Find the biaxial strain in the (0001) plane for which the mean nearest-neighbour distance of ZrSn4S10 (P-3m1) is 2.5840 Å, to within 0.0020 Å. The mean nearest-neighbour distance comes from PET-OMat-S+D3(BJ) calculations in UPET. The available settings are -1.6, -0.8, 0, +0.8 and +1.6 %. There are no runs at any other setting.

We start at 0 %. That gives 2.5769 Å. We know that stretching a crystal usually moves its atoms apart. With the current value too low, that points to +1.6 %, and the run there gives 2.5917 Å.

Draw a straight line through the last two points: it hits the target near +0.77 %. We take +0.8 %, the closest setting, and get 2.5843 Å. This lies within the tolerance of the target, and the search is done.

For reference, the runs just described, in the order they were carried out:

| strain (%) | mean nearest-neighbour distance (Å) |
|---|---|
| 0 | 2.5769 |
| 1.6 | 2.5917 |
| 0.8 | 2.5843 |